Which of 12 films that contain zirconium has a density of states near the Fermi level of 0.62 states/eV per atom, within 0.03 states/eV per atom? To answer this, we calculate the density of states near the Fermi level of one candidate after another with PBE in Quantum ESPRESSO.

We begin from the values of mean nearest-neighbour distance found in earlier calculations, which are given for each candidate in the table.

\begin{tabular}{lrrr}
\hline
candidate & crystal structure & film & mean nearest-neighbour distance (Å) \\
\hline
Zr2Ir3Ru3(111) & – & 9 Å, Ru at the surface & 2.732 \\
ZrHfNbN3(100) & P2\_1/m & 16.7 Å & 2.179 \\
ZrRe2(10-10) & P6\_3/mmc & 9.2 Å & 2.708 \\
ZrHf2C3(001) & Immm & 9.9 Å & 2.232 \\
ZrHf(10-10) & R-3m & 6.4 Å & 3.005 \\
ZrHfSi4(100) & Pmma & 3.7 Å & 2.497 \\
Zr2CO(10-10) & R-3m & 4.7 Å & 2.142 \\
ZrHfC2(11-20) & R-3m & 5.0 Å & 2.275 \\
Zr2Hf3(001) & C2/m & 21.7 Å & 3.105 \\
Zr2CS(11-20) & P6\_3/mmc & 3.4 Å & 2.265 \\
ZrHfTiN3(010) & Imm2 & 9.0 Å & 2.147 \\
ZrPtGe2(100) & Pmn2\_1 & 8.2 Å & 2.616 \\
\hline
\end{tabular}

Since earlier results for films that contain zirconium show that a larger mean nearest-neighbour distance mostly accompanies a higher density of states near the Fermi level, we let the mean nearest-neighbour distance guide the choice.

The search starts at Zr2Ir3Ru3(111), whose calculated density of states near the Fermi level is 1.23 states/eV per atom. The result exceeds the target. We therefore turn to ZrHfTiN3(010), whose mean nearest-neighbour distance is smaller at 2.147 Å, and obtain 0.48 states/eV per atom. The last two results suggest, on a straight line, a mean nearest-neighbour distance of about 2.256 Å. We therefore calculate Zr2CS(11-20), whose mean nearest-neighbour distance of 2.265 Å is the closest remaining, and obtain 0.62 states/eV per atom. This crystal is therefore the one sought, and the search ends here.